# Progress on finding the biaxial strain in the (110) plane that gives NaNbO3 (P4/mbm) the wanted density

We have been determining, by calculation with CHGNet 0.3.0 in the chgnet package, which biaxial strain in the (110) plane gives NaNbO3 (P4/mbm) a density of 4.20 g/cm³ to within 0.01 g/cm³. The set of settings we were able to run comprises -1, 0, +1 and +2 % and nothing else.

A first run at 0 % yielded 4.35 g/cm³. The value obtained so far was too high, and since stretching a crystal usually lowers its density, the search moved to +1 %, which gave 4.28 g/cm³. The last two runs, joined by a straight line, point to about +2.1 %. At +2 %, the nearest setting we could use, the calculation gave 4.20 g/cm³. That is close enough to the target of 4.20 g/cm³, and no further runs were needed.